We look for a crystal with a maximum zone-centre phonon frequency without LO shift of 184.1 cm⁻¹, allowing 7.0 cm⁻¹. There are 10 candidates, all crystals of three elements. The calculations use PBE+D3(BJ) in VASP, one candidate at a time. Earlier calculations provide the volume per atom. The table shows it for each candidate.

```
candidate   structure  volume per atom (Å³)
MgHgI4         P2_1/m                 39.74
GaIn3Te4         P3m1                 33.98
Zr2Hf3Se10      P-3m1                 24.28
VSbSe4          P-6m2                 22.28
GeSnSe4         P-3m1                 23.70
NbWS4           P-6m2                 17.98
Mg2Br3Cl         P2/m                 25.41
AuSbS2           P4mm                 21.53
CdHgBr4         P-4m2                 33.10
AlBiO3           P3m1                 13.24
```

We choose by volume per atom. For crystals of three elements, a larger volume per atom has mostly gone with a lower maximum zone-centre phonon frequency without LO shift. We begin with Mg2Br3Cl and get 321.6 cm⁻¹. Above the target. The next candidate, CdHgBr4, has a larger volume per atom of 33.10 Å³. It gives 188.9 cm⁻¹. This is the crystal we were looking for.